We look for a crystal with a Debye temperature of 158.0 K, within 10.0 K, among 8 crystals with the fcc structure. Each candidate is calculated separately with optB88-vdW, using SIESTA.

The table below gives the volume per atom of each candidate, taken from earlier calculations.

```
candidate  volume per atom (Å³)
Ir                         14.7
Pm                         33.1
Ru                         14.0
La                         35.9
Au                         17.9
Pt                         15.8
Ni                         10.8
Al                         16.9
```

Previous work on crystals with the fcc structure indicates that a larger volume per atom usually accompanies a lower Debye temperature. This relation helps decide which candidate to try next.

Starting with Pm, we obtain 176.8 K.

As the result exceeds the target, we turn to a crystal with a larger volume per atom, namely La (35.9 Å³), which yields 154.9 K.

That value is close enough to the target of 158.0 K, so this crystal is the one sought.